Our aim was to find a candidate among 8 films with (110) faces with an ionisation energy within 0.06 eV of 5.47 eV. The calculations were done one crystal at a time in Quantum ESPRESSO with revPBE. For the crystal structures we relied on a previous relaxation done with PBEsol.

We start from the band gaps of the candidates, which were calculated before:

| candidate | crystal structure | film | band gap (eV) |
|---|---|---|---|
| CdTe(110) | zinc blende | 11.6 Å | 1.4 |
| ZnCdTeSe(110) | – | 9 Å, Se at the surface | 1.4 |
| ZnCdTe2(110) | – | 9 Å, Te at the surface | 1.7 |
| ZnCdTeS(110) | – | 9 Å, S at the surface | 1.2 |
| YVO4(110) | I4_1/amd | 10.1 Å | 2.8 |
| Al5In2N7(110) | – | 11 Å, In at the surface | 0.5 |
| LaTaO4(110) | C2/m | 7.7 Å | 4.3 |
| SiGe(110) | zinc blende | 7.9 Å, H-capped | 1.3 |

Our choice was guided by earlier results for films with (110) faces, where those with a larger band gap mostly also have a higher ionisation energy.

We started with SiGe(110), which gives 4.54 eV.

That falls short of the target. Moving to a larger band gap, we tried YVO4(110) at 2.8 eV, which gives 7.42 eV.

Drawing a straight line through the two latest results, we expect the target near a band gap of 1.8 eV. The closest remaining candidate is ZnCdTe2(110) at 1.7 eV, which gives 5.14 eV.

That is where we had to stop. Our results and the search rule point to a band gap somewhere between 1.7 eV and 2.8 eV, and none of the candidates left on the list sits in that range. ZnCdTe2(110) came closest, with 5.14 eV.